## Finding the biaxial strain in the (0001) plane that gives Cd4TeSe2S (P3m1) a chosen mean nearest-neighbour distance

At which biaxial strain in the (0001) plane does Cd4TeSe2S (P3m1) reach a mean nearest-neighbour distance of 2.6621 Å, within 0.0008 Å? We determine this by PBE calculations with GPAW. No settings other than -1, -0.5, 0, +0.5 and +1 % can be used for a run.

At -1 %, the first calculation gives 2.6503 Å. Known from physics: stretching a crystal usually moves its atoms apart. With the current value too low, the search moves to -0.5 % and obtains 2.6546 Å. A straight line through the last two runs reaches the target at about +0.37 %. The nearest available setting is +0.5 %, which gives 2.6624 Å. That is close enough to the target, and no further run is needed.

Below, the runs described in this section are listed in the order in which they were done.

\begin{tabular}{lr}
\hline
strain (\%) & mean nearest-neighbour distance (Å) \\
\hline
-1 & 2.6503 \\
-0.5 & 2.6546 \\
0.5 & 2.6624 \\
\hline
\end{tabular}